Biaxial strain in the (001) plane required for a target mean nearest-neighbour distance in Ge7C (P-43m)

At which biaxial strain in the (001) plane does the mean nearest-neighbour distance of Ge7C (P-43m) come to 2.241 Å, within 0.002 Å? Calculations with PBEsol in GPAW 26.7.0 answer this. The available settings are limited to -1.5, 0, +1.5 and +3 %, and no runs are possible between or beyond them.

The first run, at 0 %, gives 2.229 Å.
The value so far is too low. Since stretching a crystal usually moves its atoms apart, the next run moves to +1.5 %, which gives 2.241 Å.
That result is close enough to 2.241 Å, and the search stops.